Here we search for the number of layers that gives MoSe2 (P6_3/mmc) an ionisation energy of 4.969 eV, with a tolerance of 0.020 eV, by running PBE+D2 calculations in Quantum ESPRESSO. The geometry of each crystal comes from an earlier relaxation with PBE+D3(BJ), a separate method. Runs are available at 1, 2, 3 and 5 layers and at no other settings.

The first run, at 2 layers, gives 5.041 eV. We are above the target, so we need a second point to see the trend. At 5 layers we get 4.916 eV. The target lies between the results at 2 layers and 5 layers, so we try 3 layers, which lies between them. It gives 4.959 eV. That is within the tolerance, and no further runs are needed.